Share of Se replaced by S as a means of adjusting the density of Ga2CuPSe2 (I-4m2)

The aim was to find the share of Se replaced by S that brings the density of Ga2CuPSe2 (I-4m2) to 4.38 g/cm³, within 0.04 g/cm³. The calculations used r2SCAN+D3(BJ)-ATM in the unnamed code. Calculations are available only at 0, 25, 50, 75 and 100 %.

The first run, at 25 %, gave 4.98 g/cm³. The value was too high, but one run cannot show the direction. We therefore ran a second calculation at 75 % and obtained 4.58 g/cm³. The last two runs define a straight line that meets the target at roughly 100 %. The nearest setting we could use was 100 %, and it gave 4.35 g/cm³. This lies within the tolerance of the target value. No further runs are needed.